**Which of the crystals that contain tantalum has the wanted elastic constant C11**

The search covers 9 crystals that contain tantalum, looking for an elastic constant C11 of 271.1 GPa give or take 10.0 GPa. Each candidate is calculated in turn, with PET-MAD-S 1.6 in UPET 0.3.1.

Earlier calculations give the formation energy of each candidate, as listed below.

```
candidate,formation energy (eV/atom)
TaMo2N3 (R32),-0.733
TaNb2W (Heusler),-0.019
TaN (wurtzite),-0.927
TaMoN2 (P-6m2),-0.732
TaNbWC3 (I4mm),-0.400
TaNbSi2 (P4/mmm),-0.164
Ta4AlTe4Se4 (F-43m),-0.720
TaRuGe (P4/nmm),-0.344
Ta2WCN2 (P-6m2),-0.734
```

Among crystals that contain tantalum, a higher formation energy has mostly gone with a lower elastic constant C11 in earlier results. The search uses this as a guide, within crystals that contain tantalum. First candidate: TaNbWC3. It gives 465.4 GPa. Too high. The next candidate should have a higher formation energy, so TaNb2W (-0.019 eV/atom) is tried. It gives 191.2 GPa. A straight line through the two latest results meets the target at a formation energy of about -0.130 eV/atom. TaNbSi2 (-0.164 eV/atom) is the nearest still untried, and it gives 232.6 GPa. Joining the last two points with a straight line gives a formation energy near -0.299 eV/atom. TaRuGe, with -0.344 eV/atom, is nearest among the rest and gives 259.8 GPa. The search stops here without a result. The target was 271.1 GPa. Going by the rule and the values gathered, the formation energy should lie between -0.400 eV/atom and -0.344 eV/atom, yet no candidate still to be tried falls within those bounds. TaRuGe came closest, at 259.8 GPa.